## A target maximum zone-centre phonon frequency without LO shift sought within crystals that contain nitrogen

The question addressed here is which of 10 crystals that contain nitrogen reaches a maximum zone-centre phonon frequency without LO shift of 1142 cm⁻¹, with a tolerance of 20 cm⁻¹. It is answered by calculating the maximum zone-centre phonon frequency without LO shift with LDA in SIESTA, candidate by candidate. Each candidate is listed below with its previously known mean atomic mass.

| candidate | structure | mean atomic mass (u) |
|---|---|---|
| BN | wurtzite | 12 |
| ZrNbN2 | P-6m2 | 53 |
| VN | rock salt | 32 |
| FeN | zinc blende | 35 |
| AgHgN | P-6m2 | 107 |
| Ba2ZnN2 | I4/mmm | 74 |
| HfWN2 | P-6m2 | 98 |
| AlBAsN | R3m | 32 |
| ScInN2 | R-3m | 47 |
| ZnSiN2 | R3m | 30 |

Previous results for crystals that contain nitrogen suggest that the maximum zone-centre phonon frequency without LO shift is mostly lower when the mean atomic mass is higher, and the candidates are chosen accordingly.

1. Calculated first, AgHgN gives a maximum zone-centre phonon frequency without LO shift of 628 cm⁻¹.
2. With the value too low, FeN is chosen next for its lower mean atomic mass of 35 u. The calculation returns 666 cm⁻¹.
3. Too low. The search turns to BN, whose mean atomic mass of 12 u is lower, and finds 1138 cm⁻¹.

With this result inside the tolerance, the crystal sought has been found after three runs.